At which strain along [0001] under uniaxial stress does the volume per atom of Ta4NbC5 (R-3m) come to 10.89 Å³, within 0.01 Å³? I answered this with AM05 calculations in SIESTA. The settings are limited to -3, -2, -1 and 0 %, so any run has to use one of them.

I started at 0 %, which gave 10.94 Å³. At this point the result was too high. It is known that stretching a crystal usually gives it more volume, and that told me which side to search on. The next setting was −1 %, with a result of 10.89 Å³. Since this lies within the tolerance, no further runs were needed. The search took two runs in total.